## Ca2N (R-3m): lattice parameter a against pressure

For Ca2N (R-3m), the lattice parameter a depends on the pressure. Using MACE-MPA-0 in MACE 0.3.16, we search for the pressure that gives 3.55 Å, within 0.01 Å. Consider only 0, 1, 2 and 3 GPa, since runs at any other setting are not possible here.

The first run, at 0 GPa, gives 3.61 Å.
With the value too high, the next setting is chosen on the side indicated by the fact that pressure usually shortens the lattice parameters. This is 2 GPa, and the result is 3.57 Å.
Drawing a straight line through the last two results puts the target near 3.0 GPa. The closest setting available is 3 GPa. It gives 3.55 Å.
The value is accepted. In total, three runs were made.